**Locating a desired Fermi velocity among crystals that contain tellurium**

We sought, among 10 crystals that contain tellurium, one with a Fermi velocity of 11.0 ×10⁵ m/s, within 0.1 ×10⁵ m/s. The Fermi velocity was calculated for one candidate at a time, using LDA in FLEUR MaX-R8.1. Prior to these calculations, all structures were relaxed with PBEsol.

Already known for all candidates, the mean atomic mass is shown below.

| candidate | mean atomic mass (u) |
|---|---|
| ZnCdTe2 (P4/mmm) | 108.25 |
| CoTe (NiAs type) | 93.27 |
| CoNiTe2 (P-3m1) | 93.21 |
| Cd2TeSe (P-6m2) | 107.85 |
| GaTlTe2 (P4/mmm) | 132.33 |
| AgInTe2 (P3m1) | 119.47 |
| Ni2TeSe (P-6m2) | 80.99 |
| ZnPbTe2 (R-3m) | 131.94 |
| MnCrTe2 (P-3m1) | 90.53 |
| HgTe (I-4m2) | 164.09 |

Guided by earlier results for crystals that contain tellurium, candidates were chosen on the basis that a higher mean atomic mass mostly goes with a higher Fermi velocity among them.

We began with Cd2TeSe, whose Fermi velocity comes out as 4.2 ×10⁵ m/s. Next, HgTe was chosen for its higher mean atomic mass of 164.09 u, since the previous value was too low. It yields 10.9 ×10⁵ m/s. With this result within the tolerance, the crystal meets the target of 11.0 ×10⁵ m/s, and no further candidates were examined.